The question was which of 11 crystals that contain cadmium reaches an effective electron mass of 0.246 mₑ within 0.020 mₑ, and we answered it by calculating one candidate at a time with r2SCAN in VASP 6.6.1. Earlier calculations give the band gap of each candidate, listed below.

```
candidate     structure  band gap (eV)
MnCdSe2             R3m            0.7
Mg3ZnCd2O6           P1            1.8
Cd2Ag4GeSnS8         Pm            0.9
Zn3Cd3Te4SeS         P1            0.7
Cd3WN4           Pmn2_1            1.5
ZnCdSi2As4          I-4            1.3
Cd6TeSe3S2           Pm            0.8
K4CdSb2            R-3m            1.2
Cd3HgS4            P3m1            0.9
MgZn3Cd2O6           Cm            1.0
CdAg2HgAs2S6         P1            1.6
```

Among crystals that contain cadmium, a larger band gap has mostly gone with a larger effective electron mass in earlier results, and this guides which candidate to try.

The first candidate is MgZn3Cd2O6, whose effective electron mass comes out as 0.184 mₑ. The result is under the target, so the next choice was K4CdSb2, with its larger band gap of 1.2 eV. It gives 0.247 mₑ. The result falls within the tolerance, so this is the crystal the search was looking for.